At which share of Pb replaced by Hf does the maximum zone-centre vibration frequency of PbO2 (rutile) reach 696.41 cm⁻¹, within 8.00 cm⁻¹? This is answered with r2SCAN calculations in the unnamed code. Runs are available only at 0, 25, 50, 75 and 100 %.

The first run, at 50 %, gives 746.08 cm⁻¹.

The value is too high, and one run does not show the direction. A second run at 25 % gives 701.52 cm⁻¹.

The result lies within tolerance. Total: two runs.